The goal is a volume per atom of 10.110 Å³ for WC (WC type), within 0.009 Å³. We vary the pressure and calculate with PBEsol in GPAW. Calculations are available only at 0, 2.5, 5 and 7.5 GPa.

At 0 GPa, the result is 10.285 Å³. The current result is too high. It is known that pressure lowers the volume per atom. The search therefore moves to 5 GPa, which gives 10.162 Å³. A straight line through the last two runs reaches the target at about 7.1 GPa. The nearest available setting is 7.5 GPa. It gives 10.104 Å³. The result lies within the tolerance. The search ends after three runs.